Finding the strain along [0001] under uniaxial stress at which Cd2SiGeO6 (R3) has the desired density

The aim is to find the strain along [0001] under uniaxial stress at which the density of Cd2SiGeO6 (R3) comes to 6.40 g/cm³, within 0.01 g/cm³. Calculations with PBEsol in the unnamed code are used for this. The available settings are limited to 0, +0.8, +1.6 and +2.4 %, and no runs can be made at other values.

The search begins at 0 %, with a result of 6.46 g/cm³.
It is known that stretching a crystal usually lowers its density. With the current value too high, this points to +0.8 % as the next setting, which gives 6.43 g/cm³.
A linear estimate through the two latest runs gives about +1.60 %. The run at the nearest setting, +1.6 %, yields 6.40 g/cm³.
This is within the tolerance, and the search ends here.

All runs described above are listed below in the order in which they were made.

| strain (%) | density (g/cm³) |
|---|---|
| 0 | 6.46 |
| 0.8 | 6.43 |
| 1.6 | 6.40 |